I want to know at what share of Te replaced by Se the mean nearest-neighbour distance of CdTe (zinc blende) comes to 2.7199 Å, within 0.0090 Å, and I determine this from PBE calculations run in the unnamed code. Only the following settings can be run: 0, 25, 50, 75 and 100 %.

The first run, at 50 %, gives 2.7447 Å. That is too high, and one run does not tell me which direction to go, so I tried 0 % next. It gives 2.8657 Å. Moving that way took the result further from the target. At 75 %, on the other side, I get 2.7149 Å. The result is within tolerance of the target, so no further runs are needed. Total: three runs.

The complete run log, in order of execution, is as follows.

| share replaced (%) | mean nearest-neighbour distance (Å) |
|---|---|
| 50 | 2.7447 |
| 0 | 2.8657 |
| 75 | 2.7149 |